The goal is a volume per atom of 23.882 Å³, within 0.020 Å³, for Al3InAs4 (Cm). The setting to adjust is the strain along [001] under uniaxial stress, and each run uses PBEsol in VASP. The settings that can be run are -2, -1, 0, +1 and +2 %, and nothing in between.

We start at 0 % and obtain 24.117 Å³.

So far the result is too high, and it is known that stretching a crystal usually gives it more volume. The search therefore continues with -1 % and obtains 24.005 Å³.

From a linear estimate based on the last two runs, the target lies near -2.1 %. The closest setting we can use is -2 %, giving 23.892 Å³.

Since this is within the tolerance, no further runs are needed. In total the search took three runs.

The table below lists every run described above, in the order in which they were made.

| strain (%) | volume per atom (Å³) |
|---|---|
| 0 | 24.117 |
| -1 | 24.005 |
| -2 | 23.892 |